Which of 12 crystals that contain antimony has an effective electron mass of 0.376 mₑ, within 0.030 mₑ? We calculate the effective electron mass with r2SCAN in VASP 6.6.1, one candidate at a time. All structures were relaxed with PBE before these calculations. The table lists the minimum direct gap of every candidate, taken from earlier calculations.

```
candidate	minimum direct gap (eV)
AgSbS2 (C2/c)	1.73
Cs2BiSbO4 (C2)	2.61
AuSbS2 (C2/c)	1.73
CuSbS2 (C2/c)	1.31
Al4SbAs3 (P-43m)	1.12
Al3SbAs2 (P3m1)	1.05
MgSbF5 (P2_1/c)	4.63
Na3Li3Sb2 (P3m1)	1.50
CuSbSO (R3m)	1.58
Na2TaSbO6 (R-3)	3.39
NaSbSeS (R3m)	1.38
KNa2SbI6 (P4/m)	0.55
```

In crystals that contain antimony, a larger minimum direct gap usually comes with a larger effective electron mass, according to earlier results. The search relies on this.

The search begins with NaSbSeS, whose effective electron mass is 0.219 mₑ.

Since the value is too low, we choose AgSbS2, whose minimum direct gap is larger at 1.73 eV. Its result is 0.606 mₑ.

The linear estimate from the last two results is a minimum direct gap of about 1.52 eV. The nearest remaining candidate is Na3Li3Sb2, at 1.50 eV, which gives 0.370 mₑ.

This crystal is the one the search looks for, and the search ends after three runs.